## The transverse strain of TiTaNbCo9 (Amm2) as a function of the strain along [100] under uniaxial stress

Which strain along [100] under uniaxial stress brings the transverse strain of TiTaNbCo9 (Amm2) to 0.41 %, within 0.09 %, was established by successive SevenNet-0 calculations with SevenNet. Only the settings -2, -1, +1 and +2 % can be examined, as the runs are restricted to these values.

The value obtained at -2 %, the starting point, is 0.90 %.

Because a crystal that is stretched in one direction usually shrinks across it, a result that is too high points to the side of the range where -1 % lies, and the run at that setting gave 0.44 %. This is close enough to the target of 0.41 %, and the search ended after two runs.